Locating a target maximum atomic spin moment among crystals that contain gold

Which of 9 crystals that contain gold has a maximum atomic spin moment of 4.016 μB, within 0.100 μB, is determined with PBEsol in Quantum ESPRESSO 7.5, the maximum atomic spin moment being calculated for one candidate at a time. Prior to these calculations, the structures had been relaxed with PBE.

For each candidate, the density of states near the Fermi level from earlier calculations is shown in the table.

```
candidate      structure  DOS within 0.2 eV of the Fermi level (states/eV per atom)
VAu4                I4/m                                                      1.005
MnAuSi      half-Heusler                                                      0.212
MnAuSb      half-Heusler                                                      0.460
Ni5Au3            I4/mmm                                                      1.576
CrAu4               I4/m                                                      0.502
MnAu4               I4/m                                                      0.326
MnAuSn      half-Heusler                                                      0.294
CdNiAu3Se4         P-43m                                                      0.741
Fe2Co2Au3           I4mm                                                      1.014
```

For crystals that contain gold, a higher density of states near the Fermi level has mostly been found together with a smaller maximum atomic spin moment. The next candidate is chosen on this basis.

1. As the first candidate, VAu4 is calculated, and its maximum atomic spin moment comes out as 1.882 μB.
2. As the value is too low, MnAu4 is calculated next, its density of states near the Fermi level being lower at 0.326 states/eV per atom. The result is 4.045 μB.

The target value of 4.016 μB is reached with this crystal, after two runs in total.